Which of 13 crystals that contain silver has a maximum zone-centre phonon frequency without LO shift of 278.17 cm⁻¹ within 20.00 cm⁻¹? The maximum zone-centre phonon frequency without LO shift is calculated with PBEsol in Quantum ESPRESSO, one candidate at a time. Values of mean nearest-neighbour distance for all candidates, taken from earlier calculations, are as follows.

```
candidate           mean nearest-neighbour distance (Å)
AgCl (rock salt)                                  2.724
NiCu2Ag (P-3m1)                                   2.506
AgAuSn (I4/mmm)                                   2.765
AgSe (zinc blende)                                2.526
GaAg (CsCl type)                                  2.800
TlAgGeF6 (F-43m)                                  2.019
ScAgO2 (I4_1/amd)                                 2.121
CoAg (NiAs type)                                  2.667
CuAg (CsCl type)                                  2.630
Ag3BrCl2 (I4/mmm)                                 2.699
KAgO2 (Cmcm)                                      2.159
Ag2S (Cmcm)                                       2.422
ZnAg2SnS4 (I-42m)                                 2.388
```

Since earlier results for crystals that contain silver show that a larger mean nearest-neighbour distance mostly goes with a lower maximum zone-centre phonon frequency without LO shift, the choice follows this trend.

For the first candidate, AgSe, the maximum zone-centre phonon frequency without LO shift is 167.04 cm⁻¹. Too low. The next candidate has a smaller mean nearest-neighbour distance: Ag2S, at 2.422 Å, gives 296.27 cm⁻¹. The search therefore ends here, with this crystal as the one sought.